### Determination of the pressure at which HgSiO3 (C2/m) attains a target lattice parameter a

It was to be determined at which pressure the lattice parameter a of HgSiO3 (C2/m) comes to 14.026 Å within 0.040 Å. Calculations were performed with VASP at the PBE level. For this search, computations are limited to the settings 0, 2, 4 and 6 GPa.

A first calculation was made at 0 GPa, yielding 14.871 Å. A value that is too high has been obtained up to this point. Since pressure usually shortens the lattice parameters, the setting 2 GPa is selected next, and the result is 14.543 Å. The last two results, joined by a straight line, place the target at about 5.2 GPa. At 6 GPa, the nearest setting available, 14.044 Å was obtained. The target of 14.026 Å is thus met within the tolerance, and the search is ended after three runs.